**Locating the share of Hf replaced by Ti at which Hf2CN (R-3m) attains a required distance to the site's neighbours**

At which share of Hf replaced by Ti does the distance to the site's neighbours of Hf2CN (R-3m) come to 2.265 Å within 0.001 Å? This was determined from a series of PET-OMat-S calculations performed with UPET. Runs are available at 0, 7.14, 12.5 and 25 % and at no other settings.

A calculation at 7.14 % gives a value of 2.269 Å.

The value is too high. A further run at 0 % was needed to determine the direction of the trend, and gives 2.297 Å.

The last step went in the wrong direction, so the next run was made on the other side, at 25 %. It gives 2.223 Å.

A straight line through the last two runs reaches the target at about 10.8 %. The nearest available setting is 12.5 %, which gives 2.263 Å.

The search ends without a setting inside the tolerance. The results for 7.14 % and 12.5 %, which are neighbours in the list of available settings, bracket the target of 2.265 Å. The nearer result is that for 12.5 %, namely 2.263 Å, and a straight line between the two would meet the target at about 10.7 %.